For KNbS3 (R3m), we look for the share of K replaced by Na that gives a volume per atom of 23.231 Å³, accepting a deviation of 0.030 Å³. The runs are done with UPET at the PET-OMat-S+D3(BJ) level. The runs can only be carried out at the following settings: 0, 33.3, 66.7 and 100 %.

We start at 0 % and obtain 23.440 Å³. The first run used a setting at one end of the available range, and its result came out too high. Only settings on one side are left to try, so the next run uses 66.7 %. It gives 22.997 Å³. From a linear estimate through the two most recent runs, the target should lie at about 31 %. The next run is at 33.3 %, the nearest available setting, and gives 23.213 Å³. The result is within the tolerance, which completes the search. In total we made three runs.

Below, the runs described in this section are listed in the order in which they were done.

| share replaced (%) | volume per atom (Å³) |
|---|---|
| 0 | 23.440 |
| 66.7 | 22.997 |
| 33.3 | 23.213 |